## Which pressure brings HfTi2NbSi4 (Pmmm) to the desired volume per atom

The question was at which pressure the volume per atom of HfTi2NbSi4 (Pmmm) comes to 15.009 Å³, within 0.050 Å³. I answered it by calculations with PET-MAD-S 1.6 in UPET. Only the settings 0, 2.5, 5, 7.5 and 10 GPa can be run, and no values in between.

A first run at 0 GPa gave a value of 15.569 Å³. It is known that pressure lowers the volume per atom. As the value was too high, the next run used 2.5 GPa, and the result was 15.265 Å³.

On a straight line through the two latest runs, the target falls at about 4.6 GPa. The run at 5 GPa, the closest available, gave 14.983 Å³. As this is within the tolerance, no further runs were needed. The search took three runs in total.